Which of 12 films that contain oxygen reaches an electron affinity of 3.182 eV, within 0.100 eV? We answer by computing candidates in turn with PBE+D3 in GPAW 26.7.0. The crystal structures were relaxed beforehand with PBE. For each candidate, the band gap is known from previous calculations. These values are shown below.

| candidate | crystal structure | film | band gap (eV) |
|---|---|---|---|
| Si2SeO3(001) | – | 7 Å, Se at the surface | 2.4 |
| BAsO4(100) | I-4 | 4.6 Å | 2.7 |
| SiO2(001) | – | 7 Å, O at the surface | 3.6 |
| ZnBe3O4(010) | Amm2 | 17.0 Å | 2.5 |
| CdSnO3(100) | C2/m | 17.4 Å | 0.8 |
| BeO(100) | P4_2/mnm | 7.0 Å | 5.7 |
| ZnSnO3(100) | C2/m | 10.4 Å | 1.6 |
| MgO(110) | rock salt | 7.5 Å | 1.9 |
| In2O3(0001) | R-3c | 9.8 Å | 1.3 |
| Si2SO3(001) | – | 7 Å, S at the surface | 2.9 |
| ZnSn2O5(001) | Cmcm | 10.4 Å | 0.6 |
| Ge2N2O(010) | Cmc2_1 | 11.7 Å | 1.7 |

In earlier results for films that contain oxygen, a larger band gap usually accompanies a smaller electron affinity. Candidates are chosen with this in mind.

We start with ZnSn2O5(001), which gives 5.933 eV. Since the value is above the target, we try SiO2(001), with a larger band gap of 3.6 eV. This gives 4.466 eV. The result is too high. We therefore pick a crystal with a larger band gap: BeO(100), at 5.7 eV. It gives 1.186 eV. A total of three runs did not yield the wanted crystal. The search rule, together with these results, points to a band gap between 3.6 eV and 5.7 eV. None of the untried candidates has a band gap within these bounds. The result closest to the target was that of SiO2(001), at 4.466 eV.